Goal: find among 9 crystals that contain zirconium a crystal whose effective hole mass is 0.614 mₑ, within 0.070 mₑ. Each candidate was calculated separately with PBEsol in VASP.

From earlier calculations we had the following values of band gap for the candidates.

```
candidate      structure  band gap (eV)
KLaZr2O6           I-42m          3.717
Zr2TiSnPb4O12       I4mm          2.316
Zr2Si3GeO12           P2          4.258
Sr3Zr2SnO9        P4/mmm          2.971
ZrHfSi2O8          I-4m2          4.779
Ba4Zr3HfS12          P-1          0.956
ZrTiPb2O6         P4/mbm          1.375
CaZr2PbO6           Pmm2          3.250
Sr2ZrTiO6           P4/m          2.331
```

Earlier results had shown that, for crystals that contain zirconium, the band gap and effective hole mass mostly rise together, a larger band gap going with a larger effective hole mass. This informed the choice.

1. The first candidate was KLaZr2O6, and its effective hole mass came out as 1.293 mₑ.
2. This was too high, so a crystal with a smaller band gap came next: Sr2ZrTiO6, whose band gap is 2.331 eV. It gave 1.233 mₑ.
3. Too high. The next candidate, ZrTiPb2O6, had a smaller band gap of 1.375 eV and came out at 0.565 mₑ.

ZrTiPb2O6 met the target with 0.565 mₑ, after three runs.